Using Quantum ESPRESSO 7.5 at the PBE level, we searched for the pressure giving NaHO (Cmcm) a band gap of 3.183 eV, within 0.030 eV. The settings open to us are limited to 0, 1.5, 3 and 6 GPa.

The run at 0 GPa comes out at 2.858 eV. The opening run used the end setting and fell short. Only one side of the range is left to try, so the next run uses 3 GPa, giving 3.239 eV. Between 0 GPa and 3 GPa the target must be crossed, so 1.5 GPa comes next. It gives 3.083 eV. 3.183 eV falls between the results for 1.5 GPa and 3 GPa, two adjacent settings, but neither result is within the tolerance, so no setting qualifies. The best is 3 GPa, with 3.239 eV. A straight line between them meets the target at roughly 2.5 GPa.